Goal: find among 11 crystals of three elements one with a net spin moment per atom of 1.167 μB within 0.060 μB. Candidates are calculated one after another using r2SCAN in the unnamed code. Before these calculations, the geometries were relaxed with PBEsol. Known densities of states near the Fermi level from earlier calculations, listed by candidate:

| candidate | structure | DOS within 0.2 eV of the Fermi level (states/eV per atom) |
|---|---|---|
| Mn2Fe2Co | C2/m | 0.9 |
| MnFeP2 | Pmn2_1 | 0.6 |
| GdInPt4 | F-43m | 0.5 |
| FeCuSe2 | R-3m | 0.5 |
| Fe5CoNi2 | Cmm2 | 0.6 |
| FeCoNi | Imm2 | 0.8 |
| BaTiGa4 | P6/mmm | 0.4 |
| Sr3Fe2O5 | Immm | 0.2 |
| CrNiSe2 | P-3m1 | 0.3 |
| NbMnGe2 | P2_1 | 0.5 |
| ThCrSe3 | Cmcm | 0.4 |

Earlier results for crystals of three elements show a trend. Those with a higher density of states near the Fermi level mostly have a larger net spin moment per atom. This guides the choice of the next candidate.

Candidate 1 is Fe5CoNi2. The calculated net spin moment per atom is 2.057 μB. Too high. So the next pick has a lower density of states near the Fermi level. CrNiSe2, with 0.3 states/eV per atom, gives 0.500 μB. The value is too low, so the search moves to a higher density of states near the Fermi level. GdInPt4 has 0.5 states/eV per atom, and its result is 1.183 μB. This is the crystal the search was for. The search ends.